At what pressure does the mean nearest-neighbour distance of Mg2Si (antifluorite) reach 2.728 Å, to within 0.004 Å? We answer this with calculations using PET-OMat-S in UPET. We are restricted to the settings 0, 1, 2 and 3 GPa, and no other runs can be performed.

Our first run is made at 0 GPa, and it gives 2.757 Å. At this stage the value is too high. It is known that pressure usually brings the atoms closer together, and so the setting 1 GPa should bring the value closer to the target. The run gives 2.740 Å.

If the last two results are joined by a straight line, the target falls at about 1.7 GPa. We calculate at 2 GPa, the available setting nearest to it, and get 2.721 Å. Both neighbouring settings, 1 GPa and 2 GPa, miss the target of 2.728 Å, one from each side, and neither comes within the tolerance. We therefore take the closer, 2 GPa, with 2.721 Å. A linear estimate between the two results suggests that the target would be met at about 1.6 GPa, a setting not among those available.